We want to find the biaxial strain in the (010) plane at which FeSb2 (Pnnm) has a density of 8.40 g/cm³, allowing a tolerance of 0.01 g/cm³. The calculations use MACE-MPA-0 in MACE. The calculations are restricted to the following settings: -2.25, -1.5, -0.75 and 0 %.

The initial setting is 0 %, and it gives 8.21 g/cm³. Because stretching a crystal usually lowers its density, a result that is too low tells us which side of the range to try next. We therefore choose -1.5 % and obtain 8.40 g/cm³. This is within the tolerance of the target, so the search ends here.